Which of 15 crystals of space group R3m has a maximum zone-centre phonon frequency without LO shift of 213.87 cm⁻¹, within 9.00 cm⁻¹? Maximum zone-centre phonon frequency without LO shift is calculated for one candidate at a time with SevenNet-0+D3(BJ) in SevenNet. Table: volume per atom per candidate, from earlier calculations.

```
candidate    volume per atom (Å³)
Sc2Sb2Te5Se                 29.00
Ga2SeS                      22.93
InSbTe2S                    27.82
Bi3SbTe3S3                  28.40
LaScSb2O6                   17.90
Mg2AsBr                     28.01
Ga2TeSe                     27.11
Al2AsP                      21.48
Ga2AsP                      21.42
LuTlAsCl                    27.41
BiSb3Te3Se3                 29.33
Ga4TeSeS2                   24.03
AlGa4As5                    22.87
In2AsP                      26.81
InSb3Te4Se2                 29.23
```

Earlier results for crystals of space group R3m show that those with a larger volume per atom mostly have a lower maximum zone-centre phonon frequency without LO shift. This guides the choice of candidates.

Bi3SbTe3S3 is calculated first. Result: 240.40 cm⁻¹.

Since the value is above the target, Sc2Sb2Te5Se is chosen for its larger volume per atom (29.00 Å³). Result: 219.13 cm⁻¹.

The crystal sought has been found, after two runs.